## Finding the wanted lattice parameter a among crystals with the zinc-blende structure

This exercise looks for a lattice parameter a of 7.17 Å, within 0.08 Å, among 14 crystals with the zinc-blende structure. Candidates are run one after the other with PET-MAD-S 1.6 in UPET 0.3.1. Below, the candidates are listed with their known mean atomic mass.

\begin{tabular}{lr}
\hline
candidate & mean atomic mass (u) \\
\hline
AgBr & 93.89 \\
NbP & 61.94 \\
PtGe & 133.86 \\
AlIn & 70.90 \\
CuS & 47.80 \\
BiSb & 165.37 \\
CuTe & 95.57 \\
BP & 20.89 \\
BeO & 12.51 \\
InSb & 118.29 \\
MgO & 20.15 \\
BAs & 42.87 \\
SiGe & 50.36 \\
GaSb & 95.74 \\
\hline
\end{tabular}

The search is guided by earlier results for crystals with the zinc-blende structure: where the mean atomic mass is higher, the lattice parameter a is mostly larger too. The search begins with BP, which gives 4.54 Å. The value is too low. BiSb, with a higher mean atomic mass of 165.37 u, comes next and gives 7.12 Å. This is the crystal the search was looking for.